# Tuning the band gap of SrCl2 (Pnnm) by thickness of a film with (100) faces

To find the thickness of a film with (100) faces that brings the band gap of SrCl2 (Pnnm) to 5.696 eV (within 0.007 eV), a series of r2SCAN calculations was run in VASP. Runs are available only at 6.6, 9.9, 13.2 and 16.5 Å.

Starting at 13.2 Å yields 5.715 eV.

That is too high, and one run does not show which way to go. A second run at 9.9 Å gives 5.743 eV.

The last step went the wrong way, so 16.5 Å, on the other side, is next. It gives 5.694 eV.

Since this is within tolerance, the search ends after three runs.